My question here is simple: what biaxial strain in the (001) plane brings the density of ZnCd2Te2S (Imm2) to 5.92 g/cm³, give or take 0.01 g/cm³? To find out, I ran LDA calculations in GPAW. I could only run the calculations at -2, -1, 0, +1 and +2 %, so the answer has to come from those settings.

At 0 %, the result is 5.84 g/cm³. So far the value was too low. It is well established that stretching a crystal usually lowers its density, so the next setting to try was -1 %, and it gave 5.88 g/cm³.

A straight line through the last two runs reaches the target at about -2.0 %. The nearest setting available is -2 %, and it gives 5.92 g/cm³. This falls within the tolerance, and I stopped there.